# Screening films that contain silver for a specified electron affinity

Calculations with HSE06 in VASP 6.6.1 are used to find, among 10 films that contain silver, one whose electron affinity equals 2.63 eV within 0.05 eV. One candidate is calculated at a time. Structural relaxation was carried out separately, with PBE, before the properties were computed. The band gap of each candidate is known from earlier calculations and is listed below.

```
candidate          crystal structure                    film  band gap (eV)
NaAgBrCl(11-20)                  R3m                   4.1 Å            4.4
AgGaS2(110)                        –   8 Å, S at the surface            2.8
AgCl(001)                  rock salt                  11.2 Å            2.6
YAgF4(11-20)                    R-3m                   7.9 Å            4.7
RhAgO2(11-20)                   R-3m                   6.2 Å            1.3
NaCr2AgSe4(11-20)                  –  8 Å, Ag at the surface            0.9
CuAgCl2(11-20)                  P3m1                   5.9 Å            3.1
AgBiS(010)                      Pnma                   6.6 Å            1.1
ScAgS2(11-20)                    R3m                   3.8 Å            3.1
Li4AgCl5(100)                 I4/mmm                   3.7 Å            4.8
```

For films that contain silver, earlier results indicate that band gap and electron affinity mostly move in opposite directions. Candidates with a larger band gap are therefore expected to have a smaller electron affinity. The first calculation, for AgCl(001), yields 3.99 eV. The value is above the target. Next comes a crystal with a larger band gap: YAgF4(11-20), at 4.7 eV. Its result is 2.87 eV. To bring the result down, a crystal with a larger band gap is chosen, namely Li4AgCl5(100) at 4.8 eV, and it yields 2.64 eV. As the result falls within the tolerance, this crystal is the one the search was for.